# Searching crystals that contain oxygen for a target band gap

The question is which of 13 crystals that contain oxygen has a band gap of 3.4 eV, within 0.1 eV. The band gap is calculated with PBE in PySCF, one candidate at a time. Before these calculations, the geometries were relaxed with r2SCAN.

For all candidates, the mean atomic mass is available beforehand:

| candidate | structure | mean atomic mass (u) |
|---|---|---|
| ZrTi2Pb3O9 | P4/mmm | 64 |
| SrSn2PbO6 | Fm-3m | 63 |
| KLiTa2O6 | R3 | 50 |
| KTi2BiO6 | Fm-3m | 44 |
| HfSnSO2 | P4/mmm | 72 |
| Hf2TiO6 | P-3m1 | 56 |
| MgO | rock salt | 20 |
| MgO | zinc blende | 20 |
| BaSrTi2O6 | Fm-3m | 42 |
| Hf2SiSnO8 | I-4m2 | 53 |
| Ag2O3 | Pn-3m | 53 |
| SrCaSn2O6 | Fm-3m | 46 |
| LaAlO3 | cubic perovskite | 43 |

The choice is guided by earlier results for crystals that contain oxygen: in these, a higher mean atomic mass mostly comes with a smaller band gap. For KLiTa2O6, the first candidate, the result is 3.0 eV. The next candidate, SrCaSn2O6, has a lower mean atomic mass of 46 u, chosen because the last result was too low. Its result is 1.3 eV. The result for SrCaSn2O6 moved away from the target, against the rule of thumb, so the mean atomic mass is not all that matters. The search continues. With the result below the target, the search moves to a lower mean atomic mass and takes MgO (rock salt) (20 u), which gives 4.7 eV. A value that is too high calls for a higher mean atomic mass, so LaAlO3, whose mean atomic mass is 43 u, is calculated next, giving 3.3 eV. This is the crystal sought, and the search ends.